Using Tersoff in LAMMPS 22 Jul 2025, we look for the biaxial strain in the (10-10) plane at which the density of ZnO (wurtzite) comes to 5.66 g/cm³, with a tolerance of 0.01 g/cm³. We can only run the calculations at -2.4, -1.2, 0, +1.2 and +2.4 %.

The first run, at +2.4 %, gives 5.59 g/cm³.

So far the result is too low. We know that stretching a crystal usually lowers its density. This points to +1.2 %, which yields 5.66 g/cm³. The search stops here, with two runs in total, because this value matches 5.66 g/cm³ closely enough.